Search among crystals that contain aluminium for a given elastic constant C12

Which of 12 crystals that contain aluminium has an elastic constant C12 of 24.0 GPa, within 1.0 GPa? The elastic constant C12 is calculated with LDA in CP2K, one candidate at a time. The table gives the formation energy of the candidates, known from earlier calculations.

| candidate | structure | formation energy (eV/atom) |
|---|---|---|
| Al3GaSbAs3 | R3m | -0.351 |
| AlBP2 | R3m | -0.253 |
| Al4AsP3 | P3m1 | -0.592 |
| Al3Ga3SbAs5 | P3m1 | -0.364 |
| Ca3Al | Fm-3m | -0.064 |
| Al3S2 | R32 | -0.202 |
| Al3Bi2As | P3m1 | -0.106 |
| Al3Sb2As | P3m1 | -0.262 |
| Al2BiAs | P3m1 | -0.177 |
| AlGa2As2N | P3m1 | -0.350 |
| Al2CdSnO6 | P-3m1 | -2.237 |
| Al4SbAsP2 | P-42m | -0.443 |

For crystals that contain aluminium, earlier results link a higher formation energy to a lower elastic constant C12 in most cases. The choice of the next candidate follows this trend.

1. First comes Al3Bi2As. Its elastic constant C12 is 35.2 GPa.
2. This is too high, so the next candidate has a higher formation energy: Ca3Al, at -0.064 eV/atom. It gives 23.9 GPa.

The result lies within the tolerance, so this crystal is the one sought. The search took two runs.